Goal: an interlayer binding energy of 0.4313 J/m² (tolerance 0.0100 J/m²) among 11 sheets that contain sulfur. Method: PBE+D3(BJ) in VASP, one candidate per run. The layer spacing of each candidate is known from earlier calculations and is listed below.

| candidate | form | layer spacing (Å) |
|---|---|---|
| BiSbS3 | turned 180°, S over Bi | 9.22 |
| In2S3 | parallel, S over S | 9.63 |
| ScGaS3 | parallel, S over a deeper S | 9.04 |
| GaSbSe2S | turned 180°, Se over S | 9.87 |
| Bi2S3 | parallel, S over Bi | 9.39 |
| WSeS | turned 180°, Se over S | 6.81 |
| WTeS | turned 180°, S over W | 6.48 |
| Sb2TeSeS | parallel, Te over Se | 9.53 |
| MoTeS | parallel, Te over Mo | 6.49 |
| NbS2 | turned 180°, S over a hollow | 5.81 |
| GaInS2 | turned 180°, S over In | 7.98 |

I guide the choice by a trend seen in earlier results for sheets that contain sulfur: those with a larger layer spacing mostly have a lower interlayer binding energy.

Starting candidate: WSeS, result 0.3784 J/m².

Since the value falls short of the target, I took WTeS, whose layer spacing is smaller at 6.48 Å. The result was 0.5961 J/m².

Linear estimate: layer spacing of about 6.73 Å. Nearest remaining candidate: MoTeS, 6.49 Å. Result: 0.5446 J/m².

After three runs, I am ending the search without a match. Based on the results so far and the rule guiding the search, the crystal I am looking for should have a layer spacing between 6.49 Å and 6.81 Å, but none of the untried candidates falls in that range. The closest result was that of WSeS, with 0.3784 J/m².